# Screening crystals of space group Cm that contain antimony for a target formation energy

This search covers 13 crystals of space group Cm that contain antimony. We seek a formation energy of 0.15 eV/atom within 0.02 eV/atom. Each candidate is calculated in turn with PBEsol in Quantum ESPRESSO.

Earlier calculations give the mean nearest-neighbour distance of each candidate:

```
candidate      mean nearest-neighbour distance (Å)
In3SbAsP                                     2.608
NbSb3O10                                     1.968
In5Sb2As3                                    2.672
AlB2SbN2                                     1.674
AlSb                                         2.742
Al2GaInSb4                                   2.667
Ni3Sn2Sb2                                    2.570
AlGaIn2Sb2As2                                2.567
AlGa2InSb4                                   2.666
Ga6SbAs3P2                                   2.408
Ga3In3Sb2N4                                  2.132
Ga2In4Sb2AsP3                                2.516
Pd3Sn2Sb2                                    2.694
```

In earlier results for crystals of space group Cm that contain antimony, a higher formation energy mostly comes with a larger mean nearest-neighbour distance. Candidates are chosen with this in mind.

We start with AlGaIn2Sb2As2. It gives -0.15 eV/atom. Below the target, the search moves to a larger mean nearest-neighbour distance and takes AlSb (2.742 Å). This gives 0.14 eV/atom. This crystal matches the target of 0.15 eV/atom. No further candidates are needed.